Matching the elastic constant C13 to a target across crystals of space group R-3

Among 8 crystals of space group R-3, which reaches an elastic constant C13 of 30.03 GPa to within 2.00 GPa? CP2K calculations with PBE, one candidate at a time, will tell. For every candidate, the formation energy is already available from previous calculations and is listed below.

| candidate | formation energy (eV/atom) |
|---|---|
| SnPb6Te7 | −0.3959 |
| Al2O3 | −2.9274 |
| SnPb6Se7 | −0.5516 |
| SiSn3O8 | −1.5508 |
| MgSnO3 | −1.9416 |
| LaScB2O6 | −3.0124 |
| MgTiO3 | −2.8964 |
| Li6MoO6 | −1.9971 |

The formation energy serves as a guide here, since earlier results for crystals of space group R-3 show that a higher formation energy mostly comes with a lower elastic constant C13.

Starting with SnPb6Se7, the elastic constant C13 comes out at 34.72 GPa.

Since that is too high, SnPb6Te7, with a higher formation energy of −0.3959 eV/atom, is next. Result: 28.63 GPa.

It meets the target 30.03 GPa, and the search ends with this crystal.